Tuning the density of MgAuSb (half-Heusler) through the biaxial strain in the (001) plane

The aim of this part of the work was to locate the biaxial strain in the (001) plane for which the density of MgAuSb (half-Heusler) equals 8.489 g/cm³ within a tolerance of 0.010 g/cm³. The calculations were carried out with r2SCAN in VASP. Since runs are possible only at -2, -1, 0, +1 and +2 %, the answer is restricted to these values.

An initial calculation at -1 % yields 8.465 g/cm³. It is known that stretching a crystal usually lowers its density. As the current result was too low, this pointed to -2 % as the next setting, and the run there gave 8.528 g/cm³. The search ended without a suitable setting. The results for the neighbouring settings -2 % and -1 % bracket the target of 8.489 g/cm³, but neither lies within the tolerance. The closer of the two is -1 %, at 8.465 g/cm³, and linear interpolation between them places the target at about -1.4 %.